## ZnPbTe2 (single layer): adjusting the biaxial strain in its plane to reach a set band gap

The task in this exercise is to find the biaxial strain in its plane that brings the band gap of ZnPbTe2 (single layer) to 0.99 eV, to within 0.01 eV, using PBE as implemented in FLEUR. Calculations are available only at the following settings: -0.5, 0, +0.5 and +1 %.

To start, we try 0 %, which gives 1.18 eV. The value is too high, but one result does not show the direction. A second run at +1 % gives 0.99 eV. We have reached the target of 0.99 eV within the tolerance, so we stop.